We seek the strain along [0001] under uniaxial stress at which Li4NiHg2Sn (R3m) has a density of 7.91 g/cm³, to within 0.01 g/cm³, and determine it with PBEsol calculations in SIESTA. For this question the available settings are -0.8, 0, +0.8 and +1.6 %, and the answer must be drawn from among them.

A first calculation at 0 % yields 7.94 g/cm³.

The value so far is too high. Since stretching a crystal usually lowers its density, the next setting lies on the side that corrects this, and it is +0.8 %. It gives 7.91 g/cm³. With this result inside the tolerance, the search is complete. It took two runs.